Determination of the share of Hf replaced by Nb yielding a specified lattice parameter c for ZrHfZn2 (P4mm)

For ZrHfZn2 (P4mm), the share of Hf replaced by Nb that brings the lattice parameter c to 7.9884 Å within 0.0100 Å was sought through calculations with PBE in VASP. The settings available for the runs are limited to 0, 33.3, 66.7 and 100 %.

The first run, at 100 %, gave 8.1105 Å. With the first run placed at the end of the range and its value found to be too high, the settings on one side were excluded. The calculation at 33.3 % followed and gave 7.9817 Å. This lies within the tolerance, and the search was ended after two runs. Exactly 7.9884 Å would be obtained at about 36.8 %, according to interpolation between the runs.